Among 11 zinc-doped crystals, I looked for a substitution energy of -0.562 eV to within 0.100 eV, calculating one candidate at a time with MACE-MPA-0 in MACE.

For each candidate, the change in volume per atom is known from earlier calculations. Here are the values.

\begin{tabular}{lrrr}
\hline
candidate & crystal structure & defect & change in volume (\%) \\
\hline
CaAl2Si2 & P-3m1 & Zn-doped, cell of 30 atoms & -0.02 \\
GaInP2 & R3m & Zn-doped, cell of 32 atoms & -1.75 \\
Al5InSb6 & C222 & Zn-doped, cell of 24 atoms & 0.20 \\
YAlIn2N4 & Pm & Zn-doped, cell of 32 atoms & -2.04 \\
LaAlSi & I4\_1md & Zn-doped, cell of 30 atoms & 0.66 \\
CoTe2 & Pnnm & Zn-doped, cell of 24 atoms & 3.36 \\
La2GaIn & P4/mmm & Zn-doped, cell of 32 atoms & -0.11 \\
Ga2SbAs & P-4m2 & Zn-doped, cell of 32 atoms & -0.29 \\
YAl3 & P6\_3/mmc & Zn-doped, cell of 24 atoms & -0.17 \\
MgAl2O4 & spinel & Zn-doped, cell of 56 atoms & 1.54 \\
AlAgHg2S4 & I-42m & Zn-doped, cell of 40 atoms & -0.72 \\
\hline
\end{tabular}

To pick the next candidate, I leaned on a pattern seen in earlier results for zinc-doped crystals: where the change in volume per atom is larger, the substitution energy is mostly higher as well.

First up is Zn-doped Al5InSb6, with a substitution energy of 0.158 eV. That is too high, so next comes a crystal with a smaller change in volume per atom: Zn-doped Ga2SbAs, with -0.29 %. It gives 0.107 eV. Since the value is too high, I chose Zn-doped AlAgHg2S4, with a change in volume per atom of -0.72 %, which is smaller. The result is -0.537 eV. That value is what I was looking for, so the search ends with this crystal.